Among 11 crystals of space group Imm2, one with a transverse speed of sound of 1.900 km/s ± 0.100 km/s is to be found. MACE-MPA-0+D3(BJ) calculations in MACE 0.3.16 are made for one candidate at a time.

The candidates are listed with their known mean atomic mass.

| candidate | mean atomic mass (u) |
|---|---|
| Mg3Zn4O7 | 32 |
| AlGa2N3 | 35 |
| Mg6SiGeSn | 41 |
| In5Sb2As2P | 100 |
| LuYAl2O6 | 41 |
| Mg2ZnCd2S5 | 50 |
| Ge3Sn3N8 | 49 |
| Al2GaB2As5 | 52 |
| MgHg4Te5 | 146 |
| Zn4CdTeSe4 | 82 |
| YScInN3 | 48 |

Among crystals of space group Imm2, a higher mean atomic mass has mostly been found together with a lower transverse speed of sound in earlier results. The choice of the next candidate was guided by this.

For Mg2ZnCd2S5, the first candidate, a transverse speed of sound of 2.232 km/s is calculated. With the result above the target, Al2GaB2As5 is calculated next, as its mean atomic mass of 52 u is higher. This yields 2.915 km/s. With Al2GaB2As5, the result moved away from the target instead of toward it. The mean atomic mass is evidently not all that counts, and further candidates are tried. Since the value is too high, a higher mean atomic mass is looked for. Zn4CdTeSe4 (82 u) is chosen and gives 1.869 km/s. This crystal matches the target of 1.900 km/s within the tolerance and is taken as the result of the search.